**Target density of AlN (zinc blende): scan over share of Al replaced by In**

The task was to find the share of Al replaced by In at which the density of AlN (zinc blende) reached 4.6 g/cm³, within 0.2 g/cm³. This was answered with calculations using PBEsol in the unnamed code. Runs could be carried out only at 0, 25, 50, 75 and 100 %.

The first run, at 75 %, gave 6.3 g/cm³. This came out too high, but one run alone did not show the direction, so a second run followed at 25 %, giving 4.5 g/cm³. That result was close enough to 4.6 g/cm³, so the search stopped after two runs. Interpolating between the runs, exactly 4.6 g/cm³ would have been reached at about 27.8 %.